Task: find the biaxial strain in its plane at which the film height of WPCl (single layer) reaches 3.28 Å, within 0.01 Å. Calculations use rSCAN in GPAW. Calculations are restricted to the settings 0, +1, +2 and +4 %.

Run 1 at +4 %: 3.23 Å.

Setting +2 % was chosen next. The first run, at the end of the available range, had given a value below the target, which leaves only settings on one side. The run with +2 % gives 3.28 Å.

This is within tolerance of the target, and the search ends.